# Which strain along a shortest lattice vector under uniaxial stress gives the target band gap in WMoSe2S2 (single layer)

The question is what strain along a shortest lattice vector under uniaxial stress brings the band gap of WMoSe2S2 (single layer) to 1.38 eV, give or take 0.01 eV. It is settled by PBE calculations in GPAW 26.7.0. Calculations are limited to 0, +0.8, +1.6 and +3.2 %.

A first run is made at 0 %. It gives 1.47 eV. The first run used the setting at one end of the range, and its value was too high. Only settings on one side remain, so +1.6 % is next. It gives 1.44 eV. The last step went the right way but not far enough. Next is +3.2 %, which gives 1.38 eV. This is close enough, and the search ends.